Searching sheets that contain selenium for a target minimum direct gap

The aim is to find, among 14 sheets that contain selenium, a crystal whose minimum direct gap is 1.72 eV within 0.06 eV. We use PBE+D3(BJ) in GPAW and calculate one candidate at a time.

The mean nearest-neighbour distance of each candidate is known from previous calculations and is given in the table.

```
candidate                         form  mean nearest-neighbour distance (Å)
ScBiTeSe2         parallel, Te over Sc                               2.8252
Ga3InSe4                      2 layers                               2.4973
Ga2SeS         turned 180°, Se over Ga                               2.4192
In2SeS          turned 180°, S over In                               2.5930
BiSbTe2Se         parallel, Te over Se                               3.0083
Ta2GaBiSe8                    2 layers                               2.4984
HfSn3Se8                      3 layers                               2.7002
Al2SeS          turned 180°, Se over S                               2.3851
GaSe        parallel, Se over a hollow                               2.4682
AsPTeSe2                  single layer                               2.5089
GeSn3Se4S4                single layer                               2.5589
ZrHfSe4                       2 layers                               2.6734
GeAsSe                        2 layers                               2.4123
GaSbSe2S        turned 180°, Se over S                               2.6246
```

Among sheets that contain selenium, a larger mean nearest-neighbour distance has in earlier results mostly gone with a smaller minimum direct gap, and we use this to pick the next candidate.

Our first choice is GeSn3Se4S4, with a result of 0.58 eV.

This is too low, so we go to a crystal with a smaller mean nearest-neighbour distance: Al2SeS, whose mean nearest-neighbour distance is 2.3851 Å. It gives 2.51 eV.

A straight line through the last two points reaches the target at a mean nearest-neighbour distance near 2.4562 Å. The best match left is GaSe, with a mean nearest-neighbour distance of 2.4682 Å, which gives 1.55 eV.

From the last two results, a linear estimate suggests a mean nearest-neighbour distance of about 2.4535 Å. We take Ga2SeS, the nearest remaining crystal at 2.4192 Å, and get 1.75 eV.

This is the crystal we were after, which ends the search after four runs.